## Finding the strain along [0001] under uniaxial stress at which Th2Sn3Bi3 (R-3m) reaches a chosen uniaxial stress

This part asks at which strain along [0001] under uniaxial stress the uniaxial stress of Th2Sn3Bi3 (R-3m) comes to 1.8 GPa, with a tolerance of 0.2 GPa. To answer this, calculations were run with r2SCAN in the unnamed plane-wave code. It should be kept in mind that runs are possible only at -3, -1.5, +1.5 and +3 %.

At +1.5 %, the first calculation gives 0.9 GPa.

The current result is too low. From physics it is known that more stretching needs more tensile stress. Following this, the next run used +3 % and gave 1.8 GPa. This result is close enough to the target of 1.8 GPa, and the search stops after two runs.